How the biaxial strain in the (001) plane is chosen to give MgSn3O4 (Amm2) a wanted minimum direct gap

In this example, the biaxial strain in the (001) plane is sought at which the minimum direct gap of MgSn3O4 (Amm2) reaches 2.10 eV, within 0.01 eV. The question is answered by calculations with optB88-vdW in Quantum ESPRESSO. Before these calculations, the crystal structures had been relaxed with PBE+D3(BJ). Calculations can be run only at the following settings: -0.8, 0, +0.8 and +1.6 %.

The search is started at −0.8 %, where 2.15 eV is obtained. The search was started at an extreme setting, and the result came out too high. Only one direction is left open. With 0 %, the next run yields 2.09 eV. This is within the tolerance, so the search is complete. When the results of the runs are interpolated, a setting of about −0.133 % is found for exactly 2.10 eV.